### Locating a target ionisation energy within a set of films with (110) faces

Among 10 films with (110) faces, we searched for one with an ionisation energy of 5.057 eV, within 0.080 eV, calculating one candidate at a time with the unnamed code at the PBEsol level. Earlier calculations provide the mean nearest-neighbour distance for every candidate, as summarized below.

```
candidate        crystal structure                     film  mean nearest-neighbour distance (Å)
SnSeS(110)                    Imma                   10.6 Å                                2.566
BeSnP2(110)                  I-42d                    7.6 Å                                2.223
Bi2SeO6(110)                  Ccce                    8.0 Å                                1.896
LaNiBi(110)           half-Heusler                    4.7 Å                                2.498
TiPtSn2Te8(110)                  –  11 Å, Ti at the surface                                2.708
CuI(110)               zinc blende                    8.4 Å                                2.514
AlGa2Sb3(110)               C222_1                   11.6 Å                                2.669
La2SeNF(110)                  C2/m                   11.4 Å                                2.445
TaGaO4(110)               I4_1/amd                    6.8 Å                                1.878
GaAlAs2(110)                 I-42d                   14.0 Å                                2.440
```

The choice among the candidates is guided by earlier results for films with (110) faces, in which a larger mean nearest-neighbour distance mostly came with a lower ionisation energy. Calculated first, Bi2SeO6(110) has an ionisation energy of 6.598 eV. Being too high, this led us to a candidate with a larger mean nearest-neighbour distance, namely BeSnP2(110) (2.223 Å), for which the calculation gives 5.265 eV. The value lies above the target, and the next candidate, GaAlAs2(110), has a larger mean nearest-neighbour distance of 2.440 Å. It yields 5.128 eV. This matches the target of 5.057 eV within the tolerance, so this crystal is the one in question.